# Tuning the bulk modulus of Bi (R-3m) by varying the pressure

This section finds the pressure that gives Bi (R-3m) a bulk modulus of 45.1 GPa, within 1.0 GPa. All runs used PBEsol as implemented in VASP 6.6.1. Only 0, 1, 2 and 4 GPa are available as settings for the runs.

A first calculation at 0 GPa yields 39.0 GPa. The result of the first run was too low. That run used a setting at the end of the range, so only one side was left to search. With 2 GPa, the value was 51.1 GPa.

A straight line through the last two runs points to about 1.0 GPa. The run at 1 GPa, the nearest setting, gives 45.3 GPa. This is within the tolerance, and the search ends.